We look for the biaxial strain in the (001) plane that brings the Fermi velocity of GeSn (Fmmm) to 8.482 ×10⁵ m/s, within 0.050 ×10⁵ m/s, using PBE calculations in Quantum ESPRESSO 7.5. We can compute the crystal only at 0, +1.5, +3 and +4.5 %.

The search opens at 0 % with a result of 8.829 ×10⁵ m/s. The search starts at an extreme setting, and the value there is too high. That leaves only one direction to go. Setting +1.5 % comes next and yields 8.617 ×10⁵ m/s. Drawing a straight line through the two latest points puts the target near +2.5 %. At +3 %, the nearest setting we can use, the value is 8.380 ×10⁵ m/s. Neither +1.5 % nor +3 % hits the target within the tolerance, although these neighbouring settings bracket 8.482 ×10⁵ m/s. The closest result belongs to +3 %, at 8.380 ×10⁵ m/s. Drawing a straight line between the two gives an estimate of about +2.4 % for where the target lies.